Calculations with LDA in the unnamed plane-wave code were used to find the shear strain between [001] and [110] that brings the band gap of C (diamond) to 4.081 eV within 0.010 eV. Calculations are available only at 0, +1.12, +2.25 and +3.38 %.

The search starts at +2.25 %, with a result of 4.103 eV.

Too high. With only one run, the direction is unknown, so +1.12 % was tried next. The result is 4.148 eV.

Since the last step increased the deviation from the target, +3.38 %, on the other side, was tried next. It yields 4.042 eV.

The target of 4.081 eV lies between the results for the neighbouring settings +2.25 % and +3.38 %, but neither is within the tolerance. The closest is +2.25 %, with 4.103 eV. Linear interpolation between the two results reaches the target at about +2.7 %.

The complete set of runs, in the order performed, is given in the following table.

| strain (%) | band gap (eV) |
|---|---|
| 2.25 | 4.103 |
| 1.12 | 4.148 |
| 3.38 | 4.042 |